For AlInAs2 (Cm), the share of As replaced by P is varied until the lattice parameter c comes to 6.82 Å within 0.01 Å, with each run calculated by r2SCAN in VASP. For now, the runs are limited to the settings 0, 16.7, 50, 83.3 and 100 %.

The search begins at 50 %, which gives 6.70 Å. As the value is below the target and the direction is not yet known, a run at 0 % follows. The result is 6.82 Å. The search is complete after two runs, since the value meets the tolerance.